The question is which of 12 crystals that contain magnesium reaches an effective electron mass of 0.294 mₑ, with a tolerance of 0.010 mₑ. PBE calculations in VASP test one candidate at a time.

The following values of band gap for the candidates come from earlier calculations.

| candidate | structure | band gap (eV) |
|---|---|---|
| MgZn3Cd2O6 | R3 | 0.67 |
| MgAl4CdS8 | F-43m | 2.55 |
| Mg2Cd4TeS5 | P3m1 | 0.36 |
| Mg3Cd5O8 | Pm | 0.63 |
| Mg3ZnCd2O6 | C2/m | 1.35 |
| LiMg6GaO8 | P4/mmm | 2.43 |
| MgZn4CdSe2S4 | C222 | 1.59 |
| Mg2GeSn2O8 | C2/m | 2.00 |
| Mg4Cd2Te3Se2S | Cm | 1.16 |
| LuMgAlC2 | P-4m2 | 0.39 |
| Mg6SeS5 | P3m1 | 2.69 |
| Mg5Cd3Se3S5 | Cm | 1.84 |

The choice rests on earlier results for crystals that contain magnesium, in which a larger band gap mostly comes with a larger effective electron mass. The first calculation, for Mg3ZnCd2O6, gives 0.221 mₑ. That is too low, so a crystal with a larger band gap comes next: Mg2GeSn2O8, with 2.00 eV. It gives 0.291 mₑ. Its result matches the target of 0.294 mₑ within the tolerance, and the search stops after two runs.